At which biaxial strain in the (010) plane does the volume per atom of HfWO5 (Pm) reach 14.0 Å³, within 0.1 Å³? Calculations with PET-OMat-S in UPET are used to find out. The available settings are limited to -3, -2, -1 and 0 %.

Run one is at 0 % and comes out at 14.3 Å³. The current value is too high. It is known that stretching a crystal usually gives it more volume, so -2 % is the sensible next setting. It gives 13.7 Å³. A straight line through the last two runs reaches the target at about -1.0 %. The nearest available setting is -1 %, which gives 14.0 Å³. That is within tolerance of the target, so the search stops here after three runs.